Search over pressure for the Debye temperature of Li2O (antifluorite)

The question is which pressure brings the Debye temperature of Li2O (antifluorite) to 990.54 K, within 4.00 K. It is answered with PBEsol in Quantum ESPRESSO 7.5. The data set covers 0, 2.5, 5 and 10 GPa and no other settings.

Run 1 is at 0 GPa. The result is 960.69 K. The first run used a setting at one end of the range. Its result was too low. Only settings on one side are left. The next run uses 5 GPa and gives 1011.46 K. By a straight line through the last two points, the target lies at about 2.9 GPa. Nearest setting: 2.5 GPa. Result: 988.54 K. This is within the tolerance. The search ends here.